Target for this search: a band gap of 2.42 eV, within 0.09 eV, among 9 sheets that contain zinc. The candidates are calculated one by one with AM05 in SIESTA 5.4.2. From previous calculations, the following values of the mean nearest-neighbour distance are known for the candidates.

| candidate | mean nearest-neighbour distance (Å) |
|---|---|
| ZnCd3Cl8 | 2.56 |
| ZnCd3F8 | 2.17 |
| ZnCd3Br8 | 2.71 |
| ZnPbO2 | 2.10 |
| Zn2GePbO4 | 2.05 |
| ZnCl2 | 2.48 |
| Zn4Ge3PbO8 | 2.02 |
| ZnGeO2 | 2.01 |
| Zn4GePb3O8 | 2.07 |

The choice is guided by a trend seen in earlier results for sheets that contain zinc: where the mean nearest-neighbour distance is larger, the band gap is mostly larger as well. Starting with Zn4GePb3O8, the result was 2.06 eV. Too low. Following the rule of thumb, ZnCd3F8 was chosen next for its larger mean nearest-neighbour distance of 2.17 Å, and it gave 4.02 eV. A linear estimate from the last two results placed the target at a mean nearest-neighbour distance of about 2.09 Å. The nearest candidate left was ZnPbO2 (2.10 Å), which gave 2.08 eV. The search ends here without a match. On the results so far and the rule that guided the search, the wanted crystal should have a mean nearest-neighbour distance between 2.10 Å and 2.17 Å, yet none of the untried candidates falls in that range. The closest result was that of ZnPbO2, at 2.08 eV.